**Tuning the density of ZnCd2Te3 (P3m1) by biaxial strain in the (0001) plane**

At what biaxial strain in the (0001) plane is the density of ZnCd2Te3 (P3m1) equal to 5.605 g/cm³, within 0.020 g/cm³? We answer with PBE runs in VASP 6.6.1. The available settings are limited to -3.6, -2.4, -1.2 and 0 %.

Run 1, at -3.6 %, gives 5.751 g/cm³. So far the result is too high, and stretching a crystal usually lowers its density. This points to -1.2 %, which gives 5.571 g/cm³.

Between -3.6 % and -1.2 % the result crosses the target, so the next setting is -2.4 %. It gives 5.660 g/cm³. The search ends without a match: -2.4 % and -1.2 % are neighbouring settings whose results bracket 5.605 g/cm³, yet both miss the tolerance. Closest is -1.2 % (5.571 g/cm³). Linear interpolation places 5.605 g/cm³ at about -1.7 %.